Adjusting biaxial strain in the (111) plane to reach a target volume per atom for Fe5Co3 (Im-3m)

This section determines the biaxial strain in the (111) plane for which the volume per atom of Fe5Co3 (Im-3m) is 11.47 Å³ within 0.05 Å³. All runs use CHGNet 0.3.0 in the chgnet package. Runs are available at -3, -1.5, 0, +1.5 and +3 % and at no intermediate or further settings.

Starting at -3 %, the calculated value is 11.01 Å³. So far the result is too low. From physics, stretching a crystal usually gives it more volume. Accordingly, 0 % was run next, and it gave 11.48 Å³. Since this is close enough to 11.47 Å³, the search is complete.